Target: a Young's modulus of 173.3 GPa for Si3Ge3N8 (Cc), give or take 5.0 GPa. The setting to find is the share of Ge replaced by Sn. Calculations are done with PBEsol in the unnamed plane-wave code. The available settings are 0, 33.3, 66.7, 83.3 and 100 %. There are no runs at any other setting.

Starting point: 0 %, which gives 273.2 GPa. Too high at an extreme setting means the search can only move one way. The next run uses 66.7 % and returns 210.8 GPa. Right direction, too short a step. So we go on to 83.3 %, which gives 189.7 GPa. A linear estimate from the last two runs gives about 96 %. The closest available setting is 100 %, and it gives 173.1 GPa. That is close enough to 173.3 GPa, within the tolerance, so the search ends after four runs.

The table lists every run described above, in the order in which they were made.

| share replaced (%) | Young's modulus (GPa) |
|---|---|
| 0 | 273.2 |
| 66.7 | 210.8 |
| 83.3 | 189.7 |
| 100 | 173.1 |